## Finding the strain along [001] under uniaxial stress that gives RbKCl2 (P4/mmm) a target volume per atom

A volume per atom of 29.898 Å³, within 0.030 Å³, is targeted for RbKCl2 (P4/mmm) by varying the strain along [001] under uniaxial stress. All runs were made in VASP 6.6.1 with PBE. Calculations can be carried out at -2.4, -1.6, -0.8 and 0 % only.

At 0 %, a value of 30.102 Å³ is obtained.

The value so far is too high. Since stretching a crystal usually gives it more volume, the next run uses −1.6 %, which gives 29.725 Å³.

A linear estimate from the last two runs puts the target at about −0.87 %. The closest setting available, −0.8 %, was used and gives 29.913 Å³.

That lies within the tolerance, and no further runs were needed.